Calculations with PBE in VASP 6.6.1 were used to find the pressure at which the minimum direct gap of AlAgSe2 (I-42d) came to 1.18 eV, to within 0.01 eV. Runs were available for 0, 1.5, 3 and 6 GPa, and only for these.

A first run was made at 0 GPa. It gave 1.11 eV. Next came 1.5 GPa, which gave 1.18 eV. It was chosen because the first run, made at an extreme setting, had given a value that was too low, leaving settings on one side only. Since this met the target within the tolerance, the search was complete after two runs.